# Searching among crystals of space group P-3m1 that contain nitrogen for a given density of states near the Fermi level

This section searches 9 crystals of space group P-3m1 that contain nitrogen for a density of states near the Fermi level of 0.394 states/eV per atom, with a tolerance of 0.003 states/eV per atom. The density of states near the Fermi level is calculated for each candidate in turn, with optB88-vdW in CP2K 2026.2. The geometries come from an earlier relaxation with PBE. The table below gives the mean atomic mass of every candidate, which is known in advance.

| candidate | mean atomic mass (u) |
|---|---|
| Zr2NbN3 | 52.9 |
| WMo3N4 | 66.0 |
| ZrHf2CN2 | 81.4 |
| TaMoN2 | 76.2 |
| Hf2NbN3 | 82.0 |
| Ti2NbN3 | 38.4 |
| Ti2NbCN2 | 38.1 |
| Ti3CN2 | 30.6 |
| Ti2CN | 30.4 |

Earlier results for crystals of space group P-3m1 that contain nitrogen show that those with a higher mean atomic mass mostly have a lower density of states near the Fermi level. This guides the choice of the next candidate.

The search starts with ZrHf2CN2, whose density of states near the Fermi level comes out as 0.275 states/eV per atom. The value falls short of the target. Next is Ti3CN2, which has a lower mean atomic mass (30.6 u), and it gives 0.394 states/eV per atom. This is the crystal the search was looking for, found after two runs.